### Ti2NbN3 (C2/m): density as controlled by biaxial strain in the (001) plane

The aim is to find the biaxial strain in the (001) plane at which Ti2NbN3 (C2/m) has a density of 6.80 g/cm³ (tolerance 0.01 g/cm³). Calculations were run with PBEsol in VASP 6.6.1. The available settings are limited to -3, -2, -1 and 0 %.

Run 1 is at 0 % and gives 6.57 g/cm³. The current value is too low, and stretching a crystal usually lowers its density. The search therefore continued with −1 %, which produced 6.65 g/cm³. From a linear estimate the target should lie at roughly −2.9 %. The run is made at −3 %, the closest available setting, and returns 6.80 g/cm³. That lies close enough to 6.80 g/cm³, and the search stops after three runs.